We want to find the pressure at which LuAuGe (P6_3mc) has a density of 13.5 g/cm³, to within 0.1 g/cm³, using PBEsol calculations in the unnamed plane-wave code. Calculations are available only at the following settings: 0, 4, 8 and 12 GPa.

Starting at 4 GPa, the result is 13.1 g/cm³.

With the result too low, we can rely on a simple physical fact: pressure raises the density. The setting that this suggests next is 8 GPa, and it gives 13.5 g/cm³. The result lies within the tolerance of the target value, so no further runs are needed.